This search looks for the biaxial strain in the (0001) plane that gives MgCdPI (P3m1) an in-plane stress of 0.516 GPa, to within 0.100 GPa. Each run is an LDA calculation in VASP. The possible settings are -1, -0.5, +0.5 and +1 %. Values between them were not calculated.

The search starts at −1 %. This gives −1.159 GPa. The result so far was too low. Since more stretching needs more tensile stress, the next run used +0.5 %. It gave 0.546 GPa. This is close enough to the target. The search took two runs in all.